### Determination of the strain along [100] under uniaxial stress that sets the Fermi velocity of TaNbCN (Cm)

To find the strain along [100] under uniaxial stress giving TaNbCN (Cm) a Fermi velocity of 3.38 ×10⁵ m/s (tolerance 0.01 ×10⁵ m/s), a series of r2SCAN calculations was run in VASP 6.6.1. The calculations were performed on structures previously relaxed with PBE. Permitted settings for the runs: -2.4, -1.2, 0, +1.2 and +2.4 %.

At 0 %, the calculated value is 3.44 ×10⁵ m/s. The value lies above the target. To fix the direction, a further run at -1.2 % is made. It gives 3.48 ×10⁵ m/s. Reversing the direction, a run at +2.4 % gives 3.39 ×10⁵ m/s. The deviation from the target is within the tolerance, which ends the search.

The runs described above are listed below in the order in which they were performed.

| strain (%) | mean Fermi velocity (×10⁵ m/s) |
|---|---|
| 0 | 3.44 |
| -1.2 | 3.48 |
| 2.4 | 3.39 |